To determine which of 12 crystals of two elements has a Drude plasma energy of 7.59 eV (tolerance 0.20 eV), successive PBEsol calculations were performed in VASP, one candidate at a time. The Fermi velocity of each candidate, as obtained in earlier calculations, appears in the table below.

| candidate | structure | mean Fermi velocity (×10⁵ m/s) |
|---|---|---|
| AuBi | P4/mmm | 11.153 |
| GaPb | NiAs type | 10.189 |
| NiPt | P-3m1 | 2.309 |
| InGe | CsCl type | 12.391 |
| W3Mo | R-3m | 7.859 |
| ZnCu | R-3m | 11.602 |
| Nb2Si | CdI2 type | 5.727 |
| NiAg2 | I4/mmm | 4.640 |
| In2Ir | P4/mmm | 8.121 |
| CoPt | R-3m | 4.009 |
| Nb3Pd | Cmmm | 4.631 |
| Ti2In | I4/mmm | 2.573 |

For crystals of two elements, previous calculations indicate that those with a higher Fermi velocity mostly also have a higher Drude plasma energy, and the next candidate was chosen on this basis.

1. The first candidate, AuBi, gave a Drude plasma energy of 8.48 eV.
2. Since the value was too high, In2Ir was calculated next, its Fermi velocity of 8.121 ×10⁵ m/s being lower. The result was 5.14 eV.
3. Linear estimation from the two most recent results points to a Fermi velocity of about 10.345 ×10⁵ m/s. Among the remaining crystals, GaPb, with 10.189 ×10⁵ m/s, is closest and gave 7.51 eV.

This crystal thus satisfies the target of 7.59 eV and concludes the search.